For 13 crystals that contain tellurium, rSCAN calculations in GPAW 26.7.0 determine the effective hole mass one crystal at a time until one matches 1.42 mₑ within 0.05 mₑ. Earlier calculations give the band gap of each candidate, listed below.

```
candidate    structure  band gap (eV)
TaCu3Te4         P-43m          1.310
Ga4TeSeS2           Pm          1.491
CdTe       zinc blende          1.131
ZnCdTe2           P3m1          1.214
ZnGaInTe4          I-4          1.399
GeTe               R3m          0.602
Zn3Te2Se          P3m1          1.096
Cs2TeBr6         Fm-3m          2.233
MgTe2             Pa-3          1.399
ZnIn2Te4           I-4          1.322
ZnGa2Te4           I-4          1.468
Rb2TeBr6         Fm-3m          2.125
Na2TeBr6         Fm-3m          2.002
```

Among crystals that contain tellurium, a larger band gap mostly goes with a larger effective hole mass, according to earlier results. The search uses this to pick candidates.

The first candidate is CdTe, with an effective hole mass of 0.20 mₑ. That is too low, so the next candidate has a larger band gap: Rb2TeBr6, at 2.125 eV. It gives 1.54 mₑ. From a straight line through the last two points, the target lies at a band gap near 2.036 eV. The nearest remaining crystal, Na2TeBr6 at 2.002 eV, returns 1.41 mₑ. This is the crystal the search looks for, so the search stops.